Which of 15 films with (100) faces has an ionisation energy of 5.99 eV, within 0.09 eV? To answer this, candidates are calculated one after another with PBEsol in GPAW 26.7.0.

Earlier calculations provide the band gap of each candidate, as listed below.

| candidate | crystal structure | film | band gap (eV) |
|---|---|---|---|
| Si3Ge2C(100) | Imm2 | 3.6 Å | 0.787 |
| Al3As2P(100) | I-4m2 | 6.0 Å | 0.242 |
| Al2InP3(100) | I-4m2 | 5.9 Å | 0.367 |
| YAlO3(100) | Pnma | 5.3 Å | 3.282 |
| ZrO2(100) | P4_2/mnm | 9.7 Å | 3.983 |
| Cd3Te2Se(100) | I-4m2 | 6.7 Å | 1.337 |
| CuSbS2(100) | Pnma | 9.0 Å | 0.319 |
| SiGe2(100) | Imma | 7.9 Å, H-capped | 1.116 |
| YPO4(100) | – | 10 Å, O at the surface | 5.000 |
| SrZrO3(100) | Pnma | 11.6 Å | 3.591 |
| In2CuPS2(100) | I-4m2 | 4.0 Å | 0.830 |
| GaInTeS(100) | Pmn2_1 | 8.2 Å | 0.474 |
| SrHfO3(100) | I4/mcm | 11.4 Å | 3.971 |
| VBS4(100) | I-4 | 5.0 Å | 0.427 |
| AgAuTe(100) | Cmcm | 6.6 Å | 0.757 |

Earlier results for films with (100) faces show that those with a larger band gap mostly have a higher ionisation energy. This was used to guide the choice of the next candidate. For the first candidate, AgAuTe(100), the result is 4.95 eV. Because this is too low, we move to a larger band gap and calculate YAlO3(100), whose band gap is 3.282 eV. This gives 5.80 eV. A straight line through the last two results suggests a band gap near 3.846 eV. Of those remaining, SrHfO3(100) (3.971 eV) is closest, and it gives 6.06 eV. The result matches the target of 5.99 eV within the tolerance, so this crystal is the one sought.